# Finding the pressure that gives HfTiSi2 (Cmmm) a chosen lattice parameter c

At what pressure is the lattice parameter c of HfTiSi2 (Cmmm) equal to 7.49 Å, within 0.01 Å? PBEsol calculations in VASP give the answer. The search is limited to 0, 5, 10 and 20 GPa, as runs at other settings are not possible.

Starting at 0 GPa gives 7.58 Å.

The value so far is too high. Since pressure usually shortens the lattice parameters, the next setting is 5 GPa. It gives 7.54 Å.

The last two results, joined by a straight line, hit the target at about 11.2 GPa. A run at 10 GPa, the nearest setting, gives 7.49 Å.

This is within the tolerance of the target, so the search ends.